## Matching a set ionisation energy among films with (001) faces

Using r2SCAN in the unnamed code, candidates from 12 films with (001) faces are calculated one after another until one has an ionisation energy of 5.5 eV, within 0.1 eV. Earlier calculations give the following mean nearest-neighbour distance for the candidates.

| candidate | crystal structure | film | mean nearest-neighbour distance (Å) |
|---|---|---|---|
| Ba2CuP2O8(001) | C2/m | 19.8 Å | 1.735 |
| ZnSb(001) | Pbca | 12.1 Å | 2.599 |
| CO2(001) | P4_12_12 | 7.1 Å | 1.316 |
| RbCl(001) | rock salt | 10.0 Å | 3.284 |
| NaSb(001) | P2_1/c | 11.0 Å | 3.032 |
| Ag2SeO4(001) | Fddd | 9.4 Å | 1.863 |
| LaRhO3(001) | Pnma | 10.9 Å | 2.090 |
| Ge2SnO6(001) | C2/c | 7.9 Å | 1.802 |
| ScAl2InO6(001) | P2_1/c | 7.7 Å | 1.835 |
| LiCu2F5(001) | Cmcm | 9.7 Å | 1.867 |
| BaO2(001) | I4/mmm | 10.3 Å | 1.879 |
| MgNb2S4(001) | Pnnm | 8.4 Å | 2.431 |

Among films with (001) faces, a larger mean nearest-neighbour distance has mostly gone with a lower ionisation energy in earlier results, and the choice follows this.

Calculated first, NaSb(001) has an ionisation energy of 3.6 eV.

The result falls short, so the search moves to a smaller mean nearest-neighbour distance: MgNb2S4(001) (2.431 Å) yields 4.3 eV.

A linear estimate gives a mean nearest-neighbour distance of about 1.401 Å. The closest remaining candidate is CO2(001), at 1.316 Å, with 9.5 eV.

A straight line through the last two results puts the target at a mean nearest-neighbour distance of about 2.174 Å. Of those left, LaRhO3(001) comes nearest (2.090 Å) and gives 4.4 eV.

On a straight line through the last two points, the target lies near a mean nearest-neighbour distance of 1.923 Å. BaO2(001) (1.879 Å) is nearest and yields 4.6 eV.

That is too low, so a crystal with a smaller mean nearest-neighbour distance is next: Ba2CuP2O8(001), at 1.735 Å. It gives 5.5 eV.

This crystal is the one looked for, found after six runs.